## Search over strain along [0001] under uniaxial stress for a chosen mean nearest-neighbour distance of LaLuO3 (P3m1)

I want the strain along [0001] under uniaxial stress that brings the mean nearest-neighbour distance of LaLuO3 (P3m1) to 2.2898 Å, within 0.0006 Å, and I find it through PBE+D3(BJ) calculations in SIESTA. The available settings are -1.6, -0.8, 0, +0.8 and +1.6 %. I cannot run the calculation at any other value.

Starting at 0 %, I get 2.2884 Å.

The value so far is too low. Since stretching a crystal usually moves its atoms apart, I moved to +1.6 %, which gave 2.2946 Å.

I choose +0.8 %, between 0 % and +1.6 %, because the target lies between their results. This gives 2.2914 Å.

Neither 0 % nor +0.8 % is close enough, although the target of 2.2898 Å lies between their results and no setting sits between them. The better of the two is 0 % at 2.2884 Å. Drawing a straight line between the two results, I estimate about +0.37 %.